At what thickness of a film with (11-20) faces does the electron affinity of SnPbSe2 (R-3m) come to 3.654 eV, within 0.020 eV? To find out, calculations were run with r2SCAN in the unnamed plane-wave code. Calculations are available only at the settings 4.3, 8.7, 13 and 17.3 Å.

The initial run is made at 4.3 Å and gives 3.304 eV.

The result of the first run, made at an end of the range, is too low. Only settings on one side are left, and 8.7 Å comes next, giving 3.514 eV.

The value moved toward the target without reaching it. Continuing in the same direction, a run at 13 Å gives 3.648 eV.

That result is within the tolerance, and the search is complete after three runs.